Among 10 crystals that contain cadmium, one with a band gap of 2.0 eV, within 0.1 eV, is sought. The band gap is calculated for one candidate after another with GLLB-SC in GPAW 26.7.0. The geometries were taken from an earlier relaxation with PBEsol.

The table below gives the mean atomic mass, which is known beforehand for each candidate.

| candidate | structure | mean atomic mass (u) |
|---|---|---|
| Cd3Te2S | Imm2 | 104.1 |
| Zn2Cd2Te2SeS | Amm2 | 90.2 |
| ZnCd3Se4 | Cm | 89.8 |
| Nb2Cd2O7 | Fd-3m | 47.5 |
| ZnCdMo2O8 | P2 | 41.5 |
| MgCdTe2 | P-4m2 | 98.0 |
| ZnCd2F6 | Immm | 44.9 |
| CdPb2SeS2 | P-3m1 | 111.7 |
| Cd2P3I | C2/c | 74.1 |
| CdPbSeS | R3m | 107.7 |

Earlier results for crystals that contain cadmium show that a higher mean atomic mass mostly goes with a smaller band gap. This is used to guide the choice.

1. For Cd3Te2S, taken first, the band gap is found to be 1.3 eV.
2. As the value is too low, Zn2Cd2Te2SeS is calculated next, its mean atomic mass being lower at 90.2 u. The result is 1.2 eV.
3. Contrary to the rule of thumb, Zn2Cd2Te2SeS gives a value further from the target, which shows that the mean atomic mass is not the only factor. The search goes on. As the value is too low, Cd2P3I is calculated next, its mean atomic mass being lower at 74.1 u. The result is 2.0 eV.

This crystal matches the target of 2.0 eV, and the search is stopped.